Problem: among 10 nickel-doped crystals that contain oxygen, find one with a maximum gap near the Fermi level within 0.1 eV of 2.3 eV. Method: r2SCAN, in the unnamed plane-wave code, calculating one candidate after another. For each candidate, the change in volume per atom is available from earlier calculations, as listed here.

```
candidate   crystal structure                      defect  change in volume (%)
GeO2                   P3_121  Ni-doped, cell of 27 atoms                  0.19
LiSiBO4                   I-4  Ni-doped, cell of 35 atoms                  4.89
BaSrTi2O6                 R3m  Ni-doped, cell of 40 atoms                 -1.62
Ga2O3                    C2/m  Ni-doped, cell of 30 atoms                 -0.06
ZnAl2O4                spinel  Ni-doped, cell of 56 atoms                  0.23
LiNbO3                    R3c  Ni-doped, cell of 40 atoms                  0.29
Mg2ZnCd3O6                 Cm  Ni-doped, cell of 24 atoms                 -3.13
MgO                 rock salt  Ni-doped, cell of 54 atoms                 -0.14
Al2O3                    R-3c  Ni-doped, cell of 70 atoms                  0.45
GaInO3               P6_3/mmc  Ni-doped, cell of 40 atoms                 -0.37
```

Earlier calculations on nickel-doped crystals that contain oxygen show that the maximum gap near the Fermi level mostly increases with the change in volume per atom. This rule, which we apply only to nickel-doped crystals that contain oxygen, guides the choice.

1. For the first candidate, Ni-doped Al2O3, we obtain a maximum gap near the Fermi level of 4.1 eV.
2. Since the value is too high, we look for a smaller change in volume per atom. Ni-doped BaSrTi2O6, at -1.62 %, gives 0.8 eV.
3. Drawing a straight line through the last two points, we expect the target near a change in volume per atom of -0.68 %. The closest remaining candidate is Ni-doped GaInO3, at -0.37 %, which yields 0.7 eV.
4. For Ni-doped GaInO3 the result moved the wrong way. The change in volume per atom is a useful guide but not a complete one, so we continue. Since the value is too low, we look for a larger change in volume per atom. Ni-doped LiNbO3, at 0.29 %, gives 2.3 eV.

Since this crystal meets the target, the search is finished after four runs.